Using GPAW and r2SCAN, we search for the biaxial strain in the (11-20) plane at which Zn2SeS (P3m1) reaches a minimum direct gap of 1.70 eV within 0.03 eV. Calculations are available only at the following settings: 0, +1, +2 and +3 %.

A first calculation at +3 % returns 1.61 eV. Since the opening run sat at an end of the available settings and fell short of the target, the search can move in one direction only. The next candidate is +2 %, which yields 1.76 eV. Both neighbours, +2 % and +3 %, miss the target of 1.70 eV, although it lies between their results. The nearer is +2 %, with 1.76 eV. By linear interpolation, the target would be met at about +2.4 %.